### Tuning of the density of Ce3HfO8 (P4/mmm) by pressure

For Ce3HfO8 (P4/mmm), the pressure giving a density of 7.942 g/cm³ within 0.009 g/cm³ is located with PET-OMat-S calculations in UPET. Calculations can be carried out only at 0, 1.5, 3 and 4.5 GPa.

The calculation at 4.5 GPa yields 7.996 g/cm³. It is known that pressure raises the density. With the current value too high, 1.5 GPa was therefore chosen next, and 7.878 g/cm³ was obtained.

A linear estimate from the last two runs puts the target near 3.1 GPa. At 3 GPa, the closest setting available, 7.938 g/cm³ is obtained. With this, 7.942 g/cm³ is matched within the tolerance after three runs, and the search is closed.